At which biaxial strain in the (110) plane does the volume per atom of Al2Cu (I4/mcm) reach 14.354 Å³, within 0.020 Å³? We answer this with PBE+D4 calculations in CP2K. The calculations cover only the settings 0, +1, +2 and +3 %.

At +2 %, the starting point, the calculation yields 14.695 Å³. So far the value is too high. Given that stretching a crystal usually gives it more volume, the search turns to 0 %, where the calculation yields 14.351 Å³.

With this value inside the tolerance, the search stops. It takes two runs in all. The runs, interpolated, give 14.354 Å³ exactly at about +0.02 %.